The task is to find the biaxial strain in the (100) plane that brings the volume per atom of ZnGeSn2O4 (Cm) to 17.479 Å³, within 0.080 Å³. Each run is a PBE calculation in Quantum ESPRESSO. Runs are available only at -2.4, -1.2, 0, +1.2 and +2.4 %.

The search starts at +2.4 %, which gives 17.867 Å³.

At this point the value is too high. A known fact helps here: stretching a crystal usually gives it more volume. It points the search toward +1.2 %. The value for +1.2 % is 17.467 Å³.

The result is close enough to 17.479 Å³. The search is complete after two runs.